Using UPET with PET-OMat-S, I searched for the biaxial strain in the (100) plane at which the mean nearest-neighbour distance of Ni3Sn3Sb (Cm) comes to 2.613 Å, within 0.001 Å. The runs are limited to the following settings: 0, +0.5, +1 and +1.5 %.

Starting at 0 % gives 2.599 Å. Stretching a crystal usually moves its atoms apart. Given that the value is too low, +1 % is the sensible next setting, and it gives 2.613 Å. That meets the target of 2.613 Å within the tolerance. The search is finished.